The target is a mean nearest-neighbour distance of 2.4913 Å ± 0.0010 Å for FeNi (P4/mmm). The strain along [110] under uniaxial stress is varied and each setting is evaluated with r2SCAN in the unnamed code. Calculations are available only at the following settings: 0, +0.75, +1.5 and +2.25 %.

The search starts at 0 %, giving 2.5071 Å. An extreme setting was tried first. Its result was too high, which leaves only the settings on one side of it. Of these, +1.5 % is run next and gives 2.4914 Å. The target of 2.4913 Å is thus reached within tolerance after two runs.